Which of these 11 crystals of the NiAs type has a net spin moment per atom of 1.476 μB, within 0.040 μB? We find out by calculating one candidate after another with r2SCAN in VASP 6.6.1.

For every candidate, the volume per atom is available from earlier calculations. They are listed below.

| candidate | volume per atom (Å³) |
|---|---|
| MnSb | 21.6 |
| FeTe | 20.0 |
| MnP | 14.0 |
| CrAs | 17.0 |
| FeGe | 13.6 |
| CoPd | 13.1 |
| CoCu | 11.3 |
| MnSe | 19.7 |
| MnBi | 24.3 |
| MnAs | 17.3 |
| CoRu | 12.5 |

Earlier results on crystals of the NiAs type link the two properties. Where the volume per atom is larger, the net spin moment per atom is mostly larger as well, and this guides which candidate to try. The first crystal calculated is CoCu. Result: 0.907 μB. Since that is too low, we pick a crystal with a larger volume per atom, namely CrAs at 17.0 Å³. It gives 1.515 μB. This crystal meets the condition, and the search ends here.